## The biaxial strain in the (0001) plane required for a target mean nearest-neighbour distance in Sn5Se7S3 (P3m1)

At which biaxial strain in the (0001) plane does Sn5Se7S3 (P3m1) attain a mean nearest-neighbour distance of 2.669 Å, to within 0.003 Å? This was determined from rev-vdW-DF2 calculations performed with VASP. Calculations are available only at the following settings: -3, -1.5, 0, +1.5 and +3 %.

The first run, at 0 %, gives 2.692 Å. Because stretching a crystal usually moves its atoms apart, a value that is too high indicates on which side the target lies. The next run was therefore made at -3 % and yielded 2.660 Å. From a linear estimate based on the last two runs, the target should be reached near -2.2 %. The run at -1.5 %, the nearest available setting, gives 2.676 Å. The search ends without a setting that meets the tolerance. The target of 2.669 Å falls between the results obtained at -3 % and -1.5 %, which are adjacent among the available settings. The nearest value, 2.676 Å, belongs to -1.5 %. A straight line between the two results would reach the target at about -2.2 %.